# Finding the thickness of a film with (110) faces that gives RbCl (CsCl type) a chosen band gap

The band gap of RbCl (CsCl type) is to reach 4.339 eV within 0.006 eV. The thickness of a film with (110) faces needed is found by calculations with PBEsol in GPAW. Of all settings, only 8.2, 11, 13.7 and 16.5 Å can be used for runs.

Run 1 at 8.2 Å: 4.233 eV. Since the first run, at an extreme setting, fell short, the remaining candidates all lie on one side. 11 Å gives 4.316 eV. Right direction, not far enough. Next 13.7 Å: 4.337 eV. That matches 4.339 eV within tolerance, and the search stops here, after three runs.